Among 9 selenium-doped crystals that contain sulfur, a crystal with a substitution energy of 0.596 eV, within 0.020 eV, was sought. Candidates were calculated one after another with PBEsol in VASP. Before the search, the change in volume per atom of every candidate was available from earlier work, and these values were tabulated as follows.

| candidate | crystal structure | defect | change in volume (%) |
|---|---|---|---|
| MgZn5Te3S3 | P3m1 | Se-doped, cell of 36 atoms | 0.73 |
| CsRbSCl6 | F-43m | Se-doped, cell of 36 atoms | 0.81 |
| Zn2HgS3 | P3m1 | Se-doped, cell of 36 atoms | 0.77 |
| CdS | zinc blende | Se-doped, cell of 32 atoms | 0.81 |
| ZrSiS | P4/nmm | Se-doped, cell of 24 atoms | 1.11 |
| MgZnCdS3 | P3m1 | Se-doped, cell of 24 atoms | 1.28 |
| ZnGeCS | I2_12_12_1 | Se-doped, cell of 32 atoms | 0.98 |
| KPt2S3 | R-3m | Se-doped, cell of 24 atoms | 0.83 |
| NiSbS | P2_13 | Se-doped, cell of 24 atoms | 1.20 |

Previous results for selenium-doped crystals that contain sulfur indicated that the change in volume per atom and the substitution energy mostly rose together, with a larger change in volume per atom usually meaning a higher substitution energy. This informed the selection. For the first candidate, Se-doped ZnGeCS, the calculation gave a substitution energy of 0.506 eV. This was too low, so a crystal with a larger change in volume per atom was tried next: Se-doped ZrSiS, with a change in volume per atom of 1.11 %. It gave 0.586 eV. With this result the crystal being looked for had been found, after two runs.